### The biaxial strain in the (100) plane that gives KLaSn2O6 (P4/mmm) a chosen in-plane stress

Runs with MACE-MPA-0 in MACE determine the biaxial strain in the (100) plane at which KLaSn2O6 (P4/mmm) has an in-plane stress of -5.6 GPa, within 0.5 GPa. Runs are possible at -1.6, -0.8, +0.8 and +1.6 % only.

The search begins at -0.8 %, which yields -2.7 GPa.

The value so far is too high. Since more stretching needs more tensile stress, the search moves to -1.6 %, which gives -5.6 GPa.

This lies within the tolerance, so the search stops here.